Finding the biaxial strain in the (10-10) plane that gives AlCu (R-3m) its target volume per atom

At which biaxial strain in the (10-10) plane does the volume per atom of AlCu (R-3m) hit 14.030 Å³, within 0.006 Å³? We find out by running CHGNet 0.3.0 calculations in the chgnet package. The settings available for runs are -0.5, 0, +0.5 and +1 %, and only those.

The first run, at 0 %, gives 13.988 Å³.

So far the result is too low. We know that stretching a crystal usually gives it more volume, so that points to +0.5 % as the next setting. It gives 14.028 Å³. The search ends here, since this is within the tolerance. Total: two runs.